We have been determining, by calculation with HSEsol in the unnamed code, which shear strain between [001] and [110] gives AlNi (CsCl type) a Fermi velocity of 9.73 ×10⁵ m/s to within 0.01 ×10⁵ m/s. Our runs are restricted to 0, +2.25, +4.5 and +6.75 %, which means any answer must come from among these points.

A first run at 0 % yielded 9.70 ×10⁵ m/s.

After the first run, made at an extreme of the range, came out too low, the direction of the search was fixed, and the following run at +4.5 % produced 9.79 ×10⁵ m/s.

From a linear estimate based on the last two runs we expected the target at about +1.5 %, so we ran at +2.25 %, the closest setting available, and obtained 9.73 ×10⁵ m/s.

The result matches the target of 9.73 ×10⁵ m/s within the tolerance, and with three runs made the search was finished.